Problem: at which biaxial strain in the (001) plane does the volume per atom of ZrHfO4 (Pc) reach 10.958 Å³, within 0.040 Å³? Calculations with PBEsol in VASP answer this. Only the following settings are available for calculation: -4.5, -3, -1.5 and 0 %.

Starting at 0 % gives 11.059 Å³. The value so far is too high. Since stretching a crystal usually gives it more volume, the next run uses -1.5 %. It gives 10.842 Å³. The search ends without a match. The neighbouring settings -1.5 % and 0 % give results on either side of 10.958 Å³, and both lie outside the tolerance. The nearer of the two is 0 % (11.059 Å³). Linear interpolation places the target at about -0.7 %.